**Finding the strain along [100] under uniaxial stress at which Si2GeSnO8 (Cmm2) reaches a target volume per atom**

In this exercise, we look for the strain along [100] under uniaxial stress at which Si2GeSnO8 (Cmm2) has a volume per atom of 9.38 Å³, to within 0.01 Å³. The calculations use rigid-ion Morse in LAMMPS. The available runs cover -3, -2, -1 and 0 %, and no other settings.

At 0 %, the first calculation gives 9.47 Å³.

At this point the result is too high, and stretching a crystal usually gives it more volume. The search therefore continues with −2 %, which yields 9.38 Å³.

We are within the tolerance now, so the search stops here after two runs.